At which biaxial strain in the (100) plane does HfPtSe4 (C2/m) have a minimum direct gap of 1.22 eV? A deviation of up to 0.01 eV is accepted. The search uses HSEsol calculations run in VASP. Structures were not relaxed in this step. They had been relaxed beforehand with r2SCAN+rVV10. The set of accessible settings is limited to -2, -1, 0, +1 and +2 %.

The first run is made at -1 %. It gives 1.08 eV. The result lies below the target. The direction of change is not yet known. A second run follows at -2 %. It gives 1.03 eV. By a straight line through the last two points, the target lies near +1.8 %. +2 % is the nearest setting available. It yields 1.22 eV. The condition is fulfilled. No further runs are needed.